The biaxial strain in the (0001) plane at which the density of Zn2Co3O8 (P6_3mc) equals 5.65 g/cm³, to within 0.01 g/cm³, is found by calculations in VASP 6.6.1 with r2SCAN. The calculations are restricted to the settings -1, -0.5, 0, +0.5 and +1 %.

At 0 %, the first run yields 5.68 g/cm³.

The current result is too high. It is known that stretching a crystal usually lowers its density. The search therefore moves to +0.5 %, which yields 5.65 g/cm³. The deviation from the target 5.65 g/cm³ is within the tolerance. The search ends here.